To find a formation energy of -0.766 eV/atom within 0.090 eV/atom among 11 crystals that contain caesium, the candidates are calculated one by one with PET-MAD-S 1.6+D3(BJ) in UPET 0.3.1.

Earlier calculations give the mean nearest-neighbour distance of each candidate, listed in the following table.

| candidate | mean nearest-neighbour distance (Å) |
|---|---|
| CsRb2ScF6 (I4/m) | 2.26 |
| CsGeBr2Cl (Cm) | 2.75 |
| CsYF4 (R-3m) | 2.34 |
| Cs2AgSbBr6 (Fm-3m) | 3.01 |
| Cs2Pb2Br5Cl (I4/mmm) | 3.15 |
| Cs2Cd2Br3Cl3 (Pmm2) | 2.86 |
| CsRb4Ca2As3 (I4/mmm) | 3.37 |
| CsRbSnF6 (P3m1) | 2.20 |
| Cs2Sn2Br3Cl3 (Pmm2) | 3.02 |
| Cs2MgCdBr6 (P-6m2) | 2.92 |
| CsBrF (I4/mmm) | 2.59 |

The choice of candidates is guided by earlier results for crystals that contain caesium, in which a larger mean nearest-neighbour distance mostly coincides with a higher formation energy.

The calculation for CsRbSnF6, taken first, yields -3.052 eV/atom. Because the result is too low, Cs2Sn2Br3Cl3 is calculated next. Its mean nearest-neighbour distance of 3.02 Å is larger, and it yields -1.617 eV/atom. Too low a value calls for a larger mean nearest-neighbour distance, so CsRb4Ca2As3 (3.37 Å) follows. It gives -0.744 eV/atom. The crystal therefore meets the requirement, and no further candidate is examined.